# Finding the share of N replaced by P at which InN (wurtzite) reaches a target volume per atom

At which share of N replaced by P does the volume per atom of InN (wurtzite) reach 23.63 Å³, within 0.50 Å³? Calculations with PBEsol in Quantum ESPRESSO answer this. Runs can only be done at 0, 25, 50, 87.5 and 100 %. Nothing in between is available.

Starting at 50 %, the calculation returns 19.86 Å³. Too low so far, and one run alone gives no direction. At 25 %, the second run yields 17.52 Å³. A straight line through the two latest runs crosses the target at about 90 %. The run at 87.5 %, nearest to this, gives 23.84 Å³. That is close enough to the target of 23.63 Å³, so the search stops here after three runs.